**Finding the thickness of a film with (11-20) faces that gives MoB2 (P6/mmm) the wanted mean nearest-neighbour distance**

For MoB2 (P6/mmm), we search for the thickness of a film with (11-20) faces that gives a mean nearest-neighbour distance of 1.9267 Å within 0.0006 Å, calculating each setting with PBEsol in Quantum ESPRESSO. Keep in mind that calculations are available only at 6, 7.5, 9.1 and 10.6 Å, so the answer has to be one of these settings.

A first run at 10.6 Å gives 1.9385 Å.

Result of the first run, at an extreme setting: too high. Settings on one side are therefore excluded, and 7.5 Å is run next. It gives 1.9348 Å.

We moved in the right direction but fell short, so the next run is at 6 Å, further on. It gives 1.9264 Å.

That is close enough to the target of 1.9267 Å, and the search ends after three runs.